### Setting the mean nearest-neighbour distance of Ba2N (R-3m) by adjusting the biaxial strain in the (0001) plane

This section determines the biaxial strain in the (0001) plane for which Ba2N (R-3m) attains a mean nearest-neighbour distance of 2.7499 Å, to within 0.0030 Å, using PBEsol calculations in CP2K 2026.2. For this question, the available settings are -2.4, -1.2, 0, +1.2 and +2.4 %. Runs at any setting in between cannot be made.

As a starting point, a run at 0 % yields 2.7561 Å. So far the value is too high. Since stretching a crystal usually moves its atoms apart, the next setting should lie on the side that corrects this, and -2.4 % was chosen. It gave 2.7214 Å. Since the results at -2.4 % and 0 % bracket the target, a setting between them, -1.2 %, is tried next and gives 2.7387 Å. The closest result is that of 0 %, with 2.7561 Å. It belongs to one of the two neighbouring settings -1.2 % and 0 %, whose results enclose the target of 2.7499 Å without either falling within the tolerance. A straight line between them reaches the target at about -0.4 %.

The table below lists all of the runs described above, in the order in which they were carried out.

| strain (%) | mean nearest-neighbour distance (Å) |
|---|---|
| 0 | 2.7561 |
| -2.4 | 2.7214 |
| -1.2 | 2.7387 |